Determination of the biaxial strain in the (0001) plane at which Y2ScAlO6 (P-6m2) attains a given maximum zone-centre phonon frequency without LO shift

For Y2ScAlO6 (P-6m2), the maximum zone-centre phonon frequency without LO shift depends on the biaxial strain in the (0001) plane. The aim is to find the setting that gives 818.8 cm⁻¹ within a tolerance of 0.9 cm⁻¹, and PBEsol calculations in VASP are used for this. It is assumed that runs are possible at -0.5, 0, +0.5 and +1 % and at no other settings.

A first run is made at 0 %, and a value of 825.0 cm⁻¹ is obtained. This is too high, and from a single run the direction of the next step cannot be known. A second run is therefore made at +0.5 %, giving 831.3 cm⁻¹. Drawing a straight line through the two most recent results places the target at about −0.49 %. The calculation is carried out at −0.5 %, the setting closest to this, giving 818.7 cm⁻¹. This value is accepted, as it lies within the tolerance of the target.